Goal: among 11 crystals that contain magnesium, find one with a mean nearest-neighbour distance of 2.79 Å within 0.03 Å. The mean nearest-neighbour distance is computed with AM05 in Quantum ESPRESSO for one candidate after another. For each candidate I already have the mean atomic mass:

| candidate | structure | mean atomic mass (u) |
|---|---|---|
| MgMoPb2O6 | I4/m | 63 |
| MgHgS2 | P3m1 | 72 |
| Mg2TeS | R3m | 52 |
| MgIn2O4 | spinel | 45 |
| Mg4TeSe3 | Pm-3m | 58 |
| MgCd3O4 | P3m1 | 53 |
| Mg2Hg2SeS3 | P3m1 | 78 |
| MgZnO2 | R-3m | 30 |
| SrMgMoPbO6 | I-4 | 51 |
| MgHgTe2 | I-42d | 120 |
| Mg2TiO4 | spinel | 23 |

Among crystals that contain magnesium, a higher mean atomic mass has mostly gone with a larger mean nearest-neighbour distance in earlier results, so I chose the next candidate on that basis.

1. I began with Mg2TiO4. Its mean nearest-neighbour distance comes out as 1.91 Å.
2. That is too low, so the next candidate should have a higher mean atomic mass. I chose Mg2Hg2SeS3, whose mean atomic mass is 78 u. It gives 2.51 Å.
3. The value lies below the target, which points to a higher mean atomic mass. The next candidate is MgHgTe2, with 120 u, and it yields 2.81 Å.

That is within tolerance of the target, so this is the crystal the search was for.